Searching crystals that contain silver for a target electron mean free path at 300 K

The question here is which of 12 crystals that contain silver has an electron mean free path at 300 K of 8.81 nm, within 0.90 nm, with the electron mean free path at 300 K calculated for one candidate at a time at the r2SCAN level in the unnamed plane-wave code.

As a starting point, the Drude plasma energy of every candidate is available from earlier calculations, and these values are given in the following table.

```
candidate,structure,Drude plasma energy (eV)
Ga2Cu3Ag,P3m1,8.28
Al2CoAg,Heusler,6.05
ZrAg,P4/nmm,4.49
LiAg,WC type,7.75
GaAgPtRu,F-43m,5.20
InAg5,R32,7.25
Al3Ni2Ag,P4/mmm,7.04
In4NiAg,P4/mmm,6.97
Ag2Au,Cmcm,8.04
Cu2Ag,I4/mmm,8.72
AlAg5,P-62m,7.60
CuAgSn,R-3m,6.41
```

For crystals that contain silver, earlier results show that the Drude plasma energy and the electron mean free path at 300 K mostly rise together, with a higher Drude plasma energy usually coinciding with a longer electron mean free path at 300 K, and the search made use of this. The first calculation, for AlAg5, returns 23.80 nm. The value lies above the target, which points to a candidate whose Drude plasma energy is lower. For GaAgPtRu, with 5.20 eV, the result is 4.93 nm. The linear estimate points to a Drude plasma energy of about 5.69 eV, and among the crystals still available Al2CoAg, at 6.05 eV, lies closest. It gives 8.33 nm. As this result meets the target within the tolerance, this crystal is the one being looked for, and the search was complete after three runs.